Here 12 crystals of space group P3m1 are searched for a minimum optical phonon frequency of 39 cm⁻¹, within 6 cm⁻¹, with one candidate at a time calculated by PBE+D3 in CP2K 2026.2. Values of the mean nearest-neighbour distance for all candidates are available from earlier calculations and appear below.

| candidate | mean nearest-neighbour distance (Å) |
|---|---|
| CaGaGeH | 2.09 |
| SiPb3 | 2.81 |
| GaInAsN | 2.16 |
| CaGaSnH | 2.16 |
| CaGaSiH | 2.08 |
| Zn3SeS2 | 2.35 |
| Al2AsP | 2.40 |
| GaAlN2 | 1.91 |
| In2AsP | 2.60 |
| Al2GePbI2 | 2.86 |
| Al4TeSeS2 | 2.45 |
| Cd4Hg2Se5S | 2.64 |

Among crystals of space group P3m1, a larger mean nearest-neighbour distance has mostly gone with a lower minimum optical phonon frequency in earlier results, and this guides the search.

1. Calculated first, GaAlN2 gives 199 cm⁻¹.
2. That is too high, so a crystal with a larger mean nearest-neighbour distance comes next: Cd4Hg2Se5S, whose mean nearest-neighbour distance is 2.64 Å. It gives 13 cm⁻¹.
3. On a straight line through the two latest results, the target lies near a mean nearest-neighbour distance of 2.54 Å. Among the remaining candidates, In2AsP (2.60 Å) is closest and yields 37 cm⁻¹.

The crystal thus meets the target within the tolerance, and the search ended.